At which pressure does the minimum direct gap of AlGa5N6 (Cm) reach 3.40 eV, within 0.02 eV? I ran HSE06@PBE calculations in GPAW 26.7.0 to find out. Before these calculations, the structures had been relaxed with PBE. The runs are limited to the following settings: 0, 2.5, 5 and 7.5 GPa.

Run 1 at 0 GPa comes out at 3.30 eV. The value from the first run is too low, and that run used the end setting of the range. So the only settings worth trying are on the opposite side. With 5 GPa the result is 3.52 eV. A straight line through the last two runs reaches the target at about 2.3 GPa. The nearest available setting is 2.5 GPa, which gives 3.41 eV. Close enough to the target of 3.40 eV. Done after three runs.

All runs described above are collected in the table below, in run order.

| pressure (GPa) | minimum direct gap (eV) |
|---|---|
| 0 | 3.30 |
| 5 | 3.52 |
| 2.5 | 3.41 |